Finding the share of P replaced by As that gives LaP (rock salt) a target maximum zone-centre vibration frequency

Which share of P replaced by As brings the maximum zone-centre vibration frequency of LaP (rock salt) to 197.38 cm⁻¹, within 3.00 cm⁻¹? The answer is sought with PBEsol in Quantum ESPRESSO. Calculations are available only at the following settings: 0, 25, 50, 75 and 100 %.

The search begins at 25 %, with a result of 209.03 cm⁻¹. The value is above the target, but the direction is not yet known, so we try 0 %. This gives 222.35 cm⁻¹. The linear estimate from the last two runs is about 47 %. We take 50 %, the nearest setting available, and obtain 196.55 cm⁻¹. This lies within the tolerance of the target, so the search ends after three runs.